# Searching among crystals of space group Pmm2 for a crystal with a given mean nearest-neighbour distance

Here I look among 10 crystals of space group Pmm2 for one with a mean nearest-neighbour distance of 2.6734 Å within 0.0300 Å, calculating each candidate in turn with PBEsol in the unnamed code. Below is the mean atomic mass of every candidate, known before the search.

| candidate | mean atomic mass (u) |
|---|---|
| Ni3Ir5Ge4 | 119.0 |
| Zr4SeO7 | 46.3 |
| ZrSiGe2O6 | 36.1 |
| Sr2NbInS6 | 57.5 |
| Cu3Ag3Sn2 | 94.0 |
| ZnCdSn2O4 | 59.9 |
| Ag3Sb | 111.3 |
| Hf3SnO8 | 65.2 |
| TaWCN | 97.7 |
| Ag3Au | 130.1 |

In earlier results for crystals of space group Pmm2, the mean nearest-neighbour distance is mostly larger when the mean atomic mass is higher. This tells me which candidate to try.

For ZrSiGe2O6, my first candidate, I obtain 1.8577 Å.

Too low. I move to a higher mean atomic mass and choose Ag3Sb (111.3 u), which gives 2.9010 Å.

The straight line through the last two results crosses the target at a mean atomic mass of about 94.9 u. I therefore calculate Cu3Ag3Sn2 (94.0 u), which gives 2.7298 Å.

The result is above the target. Next I try Hf3SnO8, whose mean atomic mass is lower (65.2 u), and obtain 2.0403 Å.

Answer: no match found. Going by the results so far and the rule I followed, the mean atomic mass of the wanted crystal should lie between 65.2 u and 94.0 u. No untried candidate falls in this interval. The nearest value came from Cu3Ag3Sn2, with 2.7298 Å.